This memo describes a search among 14 films that contain zirconium for a crystal whose density of states near the Fermi level is 0.46 states/eV per atom, within 0.04 states/eV per atom. Each candidate is calculated in turn with PBEsol in GPAW 26.7.0. For each candidate, the mean nearest-neighbour distance has been calculated before. These values are collected in the table below.

```
candidate,crystal structure,film,mean nearest-neighbour distance (Å)
Zr3Hf(0001),P6_3/mmc,10.2 Å,3.008
Zr2Ni(101),I4/mcm,4.0 Å,2.491
ZrTiSi4(110),F222,8.5 Å,2.539
ZrN(001),rock salt,9.1 Å,2.197
Zr2Ir(101),I4/mcm,10.6 Å,2.673
ZrCo2Si2(100),I4/mmm,3.7 Å,2.309
ScZrGa2(110),Pmmm,4.8 Å,2.863
ZrB2(11-20),–,"8 Å, Zr at the surface",2.002
ZrTiSi2(010),Pmc2_1,5.1 Å,2.509
ZrTi3(0001),P6_3/mmc,9.4 Å,2.775
Zr3Ga2(100),P4/mbm,7.3 Å,2.715
ZrNi(001),Cmcm,10.0 Å,2.557
ZrHfC2(010),Pmmn,7.0 Å,2.268
ZrVC2(110),P4/mmm,4.4 Å,2.062
```

The selection is guided by a trend seen in earlier results for films that contain zirconium: a larger mean nearest-neighbour distance mostly comes with a higher density of states near the Fermi level.

We start with ZrTi3(0001), which gives 1.60 states/eV per atom. Since the value is too high, the next choice is ZrB2(11-20), with a smaller mean nearest-neighbour distance of 2.002 Å. The result is 0.44 states/eV per atom. That value is close enough to 0.46 states/eV per atom, so this crystal is the one sought, found after two runs.